# Control of the minimum direct gap of Mg3BN3 (P4/mmm) by way of the biaxial strain in the (001) plane

For Mg3BN3 (P4/mmm), the minimum direct gap is to be brought to 0.667 eV, within 0.020 eV, by varying the biaxial strain in the (001) plane. Calculations with r2SCAN in VASP 6.6.1 supply the values. Runs can be performed at -2, -1, 0, +1 and +2 % and at no other settings.

The search begins at −1 %, which gives 0.935 eV. This is too high, and one run does not show which direction to take. A second run at −2 % gives 1.027 eV. The last two runs, joined by a straight line, meet the target near +1.9 %. Of the available settings, +2 % is closest. It gives 0.666 eV. With the target at 0.667 eV, the result falls within the tolerance. The search therefore stops.